For SrBi2O6 (P-31m), we want a minimum direct gap of 2.226 eV (within 0.005 eV) and ask which pressure gives it. Calculations with SCAN in GPAW were used to find out. The geometries were relaxed first, using r2SCAN, and then kept fixed for these calculations. Our choice was restricted to the settings we could actually run, which were 0, 3, 6, 9 and 12 GPa.

The first run, at 6 GPa, gives 2.159 eV. Since this is too low and we do not yet know which way the value changes, we also ran 12 GPa, which gives 2.235 eV. Since the results at 6 GPa and 12 GPa are on either side of the target, the next run is at 9 GPa, in between. It gives 2.211 eV. The target of 2.226 eV lies between the results for 9 GPa and 12 GPa, which are neighbouring settings, but neither result is within the tolerance. The closest one is 12 GPa with 2.235 eV. A straight line between the two results would reach the target at about 10.9 GPa.